**The refractive index of crystals that contain oxygen and a search for a target value**

Here the question is which of 8 crystals that contain oxygen has a refractive index of 2.05, within 0.03. To answer it, I calculate the refractive index with PBE+D3(BJ) in VASP 6.6.1, one crystal at a time.

The following table lists the band gap for every candidate, as known from earlier calculations.

```
candidate          structure  band gap (eV)
MgGeO3                  P4mm          1.320
Bi3SbBr4O4              I4mm          1.672
ZnSn3O4                 I4mm          1.259
AlBiO3      cubic perovskite          1.593
ZnSn3O4                 Amm2          0.749
LuScI2O2                P4mm          2.078
SiGe3C2O4                 C2          1.711
Si2CO2                 I-4m2          2.693
```

Earlier results on crystals that contain oxygen link a larger band gap to a lower refractive index in most cases, and I rely on that when picking candidates. First I calculate ZnSn3O4 (Amm2), which gives 2.62. To bring the value down, I go to a crystal with a larger band gap: LuScI2O2 (2.078 eV). It gives 2.34. That is too high, so I turn to a crystal with a larger band gap: Si2CO2, whose band gap is 2.693 eV. It gives 1.97. If the results so far and the search rule are right, the wanted crystal has a band gap between 2.078 eV and 2.693 eV. I find no untried candidate in that range, so I end the search here. The closest I got was Si2CO2, at 1.97, against a target of 2.05.